At which biaxial strain in its plane does the maximum zone-centre phonon frequency without LO shift of GaTe (single layer) reach 295.89 cm⁻¹, within 0.70 cm⁻¹? Calculations with LDA in GPAW 26.7.0 answer this. The available settings are -2.4, -1.2, 0, +1.2 and +2.4 %. No others can be used.

A first run at -1.2 % gives 299.02 cm⁻¹. The result exceeds the target. We need a second point to find the direction. At 0 % we get 295.49 cm⁻¹. With 295.49 cm⁻¹ at 0 %, the target is met. This took two runs. An interpolation between the runs gives about -0.14 % for exactly 295.89 cm⁻¹.